Runs in GPAW 26.7.0 with PBE+D3(BJ) are used to find the strain along [11-20] under uniaxial stress at which the transverse strain of ZrMoS4 (P-6m2) comes to -0.40 %, to within 0.04 %. No setting other than -1.5, -0.75, +0.75 and +1.5 % can be run.

The search begins at -0.75 %, which gives 0.20 %.

+0.75 % is tried next because the value so far is too high and a crystal that is stretched in one direction usually shrinks across it. The result is -0.20 %.

The last two runs, joined by a straight line, point to about +1.50 %. The run is made at +1.5 %, the nearest setting, and gives -0.39 %.

This is close enough, and the search ends.